### Finding the strain along [001] under uniaxial stress that gives Mg2AsP7 (P1) a target band gap

This search looks for the strain along [001] under uniaxial stress at which Mg2AsP7 (P1) reaches a band gap of 0.57 eV, within 0.01 eV. I ran the calculations with r2SCAN in VASP 6.6.1. Calculations can be carried out at -3, -2, -1 and 0 % and at no other setting.

At -1 %, the first result was 0.64 eV.

The value is above the target. To find the direction, I tried -2 %, which gave 0.61 eV.

The linear estimate from the two latest runs is -3.3 %. Taking the nearest setting, -3 %, I obtained 0.57 eV.

The result lies within the tolerance of the target, so no further runs are needed.